### Searching films with (110) faces for a target ionisation energy

Which of 16 films with (110) faces has an ionisation energy of 7.711 eV, within 0.200 eV? Ionisation energy is calculated one candidate at a time with PBE in CP2K.

Each candidate already has a calculated band gap, listed below.

| candidate | crystal structure | film | band gap (eV) |
|---|---|---|---|
| SnS2(110) | I-42d | 15.2 Å | 1.446 |
| LaTaO4(110) | C2/m | 7.7 Å | 4.207 |
| Mg2As2O7(110) | C2/m | 10.3 Å | 3.002 |
| MgSiN2(110) | I-42d | 9.8 Å | 2.596 |
| SiGe(110) | zinc blende | 15.8 Å, H-capped | 0.899 |
| LiInTe2(110) | I-42d | 13.8 Å | 1.583 |
| SiGe7(110) | C2/m | 13.0 Å, H-capped | 0.370 |
| AlCuS2(110) | I-42d | 7.5 Å | 1.826 |
| HgSe(110) | zinc blende | 4.4 Å | 1.170 |
| TiO2(110) | P4_2/mnm | 13.0 Å | 2.033 |
| In2Ge2O7(110) | C2/m | 16.0 Å | 1.387 |
| Si7S12O2(110) | – | 14 Å, O at the surface | 3.152 |
| Sc2Al5N7(110) | – | 11 Å, Sc at the surface | 1.666 |
| YPbPS(110) | P4/mmm | 5.8 Å | 0.364 |
| ScAlN2(110) | P4/mmm | 4.3 Å | 1.096 |
| HfC(110) | zinc blende | 10.7 Å | 0.190 |

Earlier results for films with (110) faces show that those with a larger band gap mostly have a higher ionisation energy. This guides the choice.

HfC(110) first: 3.147 eV. The result is too low, so Si7S12O2(110) follows, its band gap larger at 3.152 eV. Result 7.542 eV. This crystal meets the target of 7.711 eV within tolerance. Search ends.